The question is which of 8 crystals of four elements has a band gap of 4.7 eV, within 0.2 eV. The band gap is calculated with revM11 in VASP 6.6.1, one candidate at a time. All calculations start from geometries that had been relaxed with r2SCAN. The candidates are listed below together with their known mean atomic masses.

```
candidate           mean atomic mass (u)
In4SbAsP2 (I-42m)                     90
ZnAg2GeTe4 (I-4)                     108
Al4SbAsP2 (I-42m)                     46
MgAg2GeSe4 (I-42m)                    79
Ga4SbAsP2 (I-42m)                     67
Ba2TaBiO6 (R-3)                       76
InTlTeS4 (I-4)                        82
Ba2TaAsO6 (Fm-3m)                     63
```

Among crystals of four elements, a higher mean atomic mass has in earlier results mostly gone with a smaller band gap, which served as a guide in choosing the next candidate. For Ba2TaAsO6, the first crystal calculated, the band gap is 8.6 eV. This is too high, so a crystal with a higher mean atomic mass is taken next: ZnAg2GeTe4, with a mean atomic mass of 108 u. It gives 4.8 eV. Its result meets the target of 4.7 eV within the tolerance, which identifies it as the crystal sought.